To find a crystal with a volume per atom of 9.015 Å³ within 0.700 Å³ among 13 crystals of three elements, candidates are calculated one after another with PET-OMat-S in UPET.

For all candidates, the mean atomic mass is available beforehand:

```
candidate,structure,mean atomic mass (u)
V2WO8,Cmm2,37.6
MnCoB,Pnma,41.6
Li2SnN2,P-3m1,32.1
MnCoNi,I4mm,57.5
Co7NiSi8,R3,43.5
ZnCdSe2,R3m,83.9
LaNdBi2,R-3m,175.3
Fe2Ni9Pt,P4/mmm,69.6
FeRu6Sb,P4/mmm,98.0
SiGeO4,Pmn2_1,27.5
Zr3CN2,P-3m1,52.3
InMoO4,Cmmm,45.8
Ge3SnO8,Pmmm,38.7
```

Among crystals of three elements, a higher mean atomic mass mostly goes with a larger volume per atom, according to earlier results. The search uses this trend to pick the next candidate. Calculation starts with V2WO8, whose volume per atom comes out at 13.277 Å³. This is too high, so a crystal with a lower mean atomic mass is next: SiGeO4, with 27.5 u. It gives 8.882 Å³. This crystal is the one sought, which ends the search after two runs.